Biaxial strain in the (001) plane required for a given strain normal to the plane of ZrS3 (P2_1/m)

Target: strain normal to the plane of ZrS3 (P2_1/m) equal to 1.21 % ± 0.10 %, varying the biaxial strain in the (001) plane. Method: r2SCAN+D3(BJ), run in VASP 6.6.1. Calculations are available only at the following settings: -2, -1, +1 and +2 %.

Starting at +2 %, the result is −1.20 %.

The setting −1 % is chosen next, since the value so far is too low and a crystal that is stretched in a plane usually gets thinner across it. The calculation at −1 % gives 0.59 %.

From the last two runs a linear estimate gives about −2.0 %, so the next run is at −2 %, the nearest setting to it. It returns 1.17 %.

The result lies within the tolerance, so the search ends here.